At which pressure does the shortest interatomic distance of Si3N4 (P6_3/m) come to 1.738 Å, within 0.001 Å? Calculations with PBEsol, carried out in the unnamed code, are used to answer this. Calculations can be carried out only at the following settings: -2, 0, 0.7 and 5 GPa.

At 0 GPa, the first calculation yields 1.733 Å.

The current value is too low. It is known that pressure usually brings the atoms closer together, so the search continues with −2 GPa, which yields 1.738 Å. The target is thus met within the tolerance, and the search concludes after two runs.